The aim is to find, among 9 crystals of two elements, one with an effective electron mass of 0.19 mₑ, within 0.03 mₑ. We calculate the effective electron mass for one candidate at a time with HLE17 in VASP 6.6.1. For the structures, we relied on a prior relaxation with HSE06+D3. Earlier calculations give the minimum direct gap of each candidate, listed below.

| candidate | structure | minimum direct gap (eV) |
|---|---|---|
| HgBr | I4/mmm | 2.9 |
| Bi2Te3 | R-3m | 0.8 |
| GaSe | R3m | 1.5 |
| Bi2Te3 | R3m | 0.7 |
| HgCl | I4/mmm | 3.3 |
| HfSe2 | CdI2 type | 1.6 |
| CO2 | Pa-3 | 8.5 |
| HgI | I4/mmm | 2.1 |
| HgF | I4/mmm | 2.8 |

Since earlier results for crystals of two elements show a larger minimum direct gap mostly going with a larger effective electron mass, the search follows that pattern when choosing candidates.

We start with HfSe2, which gives 0.56 mₑ. The result is above the target, so the next candidate should have a smaller minimum direct gap. Bi2Te3 (R3m), with 0.7 eV, comes out at 0.14 mₑ. A linear estimate from the last two results points to a minimum direct gap of about 0.8 eV. The closest remaining candidate is Bi2Te3 (R-3m), at 0.8 eV, and it gives 0.15 mₑ. Since that is too low, we pick GaSe, whose minimum direct gap is larger at 1.5 eV. Its result is 0.18 mₑ. This crystal is the one we were after, and the search ends.